Among 8 crystals of space group P4/nmm that contain silicon, we look for one whose shear modulus is 33 GPa, allowing 2 GPa. Each candidate's shear modulus is calculated in turn using r2SCAN in VASP.

We begin from the volumes per atom obtained in earlier calculations, shown for each candidate in the table that follows.

```
candidate,volume per atom (Å³)
CoSiGe,13.49
BaMgSi,28.24
ZrSiSe,18.61
PtSi,14.53
NbSiAs,16.17
NbSiBi,19.57
SrMgSi,25.80
ZrSiS,17.10
```

To decide which candidate to try, we rely on earlier results for crystals of space group P4/nmm that contain silicon, in which those with a larger volume per atom mostly have a lower shear modulus. CoSiGe is calculated first, and its shear modulus is 55 GPa. The result is too high, so we pick ZrSiS, which has a larger volume per atom of 17.10 Å³. Its calculation gives 94 GPa. The result for ZrSiS does not follow the expected trend and lies further from the target. So the volume per atom is not all that counts, and the search goes on. Since the result is above the target, we turn to a crystal with a larger volume per atom, namely BaMgSi (28.24 Å³). It gives 26 GPa. A straight line through the last two results puts the target at a volume per atom of about 27.09 Å³. Of the candidates left, SrMgSi comes nearest with 25.80 Å³, and it gives 34 GPa. This is the crystal we were looking for, so the search ends here after four runs.